The question is which of 9 crystals that contain lanthanum reaches a density of states near the Fermi level of 0.611 states/eV per atom, to within 0.030 states/eV per atom. Each candidate is calculated separately with r2SCAN, using GPAW. Each candidate's mean nearest-neighbour distance is known from earlier calculations. The values are:

```
candidate            mean nearest-neighbour distance (Å)
La2SnPbO6 (P4/mmm)                                  2.25
Ca7La (P-6m2)                                       3.89
LaTl3 (Cu3Au type)                                  3.43
Li2LaAl (Heusler)                                   3.03
LaPt2 (cubic Laves)                                 2.93
LaAg (CsCl type)                                    3.31
LaPd2As2 (I4/mmm)                                   2.69
LaSe (rock salt)                                    3.05
Li3La (Fm-3m)                                       3.26
```

The choice is guided by earlier results for crystals that contain lanthanum. In these, the crystals with a larger mean nearest-neighbour distance mostly also have a higher density of states near the Fermi level.

Candidate 1 is Li3La, with a calculated density of states near the Fermi level of 1.078 states/eV per atom. To lower the result, we choose a smaller mean nearest-neighbour distance. The candidate LaPd2As2 (2.69 Å) gives 0.305 states/eV per atom. Linear estimate from the last two results: mean nearest-neighbour distance about 2.92 Å. The nearest remaining candidate, LaPt2 at 2.93 Å, gives 0.380 states/eV per atom. The value is short of the target, so a crystal with a larger mean nearest-neighbour distance comes next. For LaSe, with 3.05 Å, the result is 0.590 states/eV per atom. No further crystals need to be checked, because this result is within the tolerance. This crystal is the one that was looked for.